Using PBE in ABINIT, I search for the thickness of a film with (110) faces at which the electron affinity of AlN (zinc blende) equals 2.897 eV, within 0.020 eV. The geometries were fixed in advance by a relaxation with PBEsol, and these calculations used them as they were. I can only run the calculation at the following settings: 4.6, 9.3, 13.9 and 18.6 Å.

The first run, at 9.3 Å, gives 3.031 eV. That is too high, and a single run does not tell me which way to go, so I make a second run at 18.6 Å. It gives 2.849 eV.

The target lies between the results at 9.3 Å and 18.6 Å, so I try 13.9 Å, which lies between them. It gives 2.904 eV. That meets the tolerance, and the search is complete.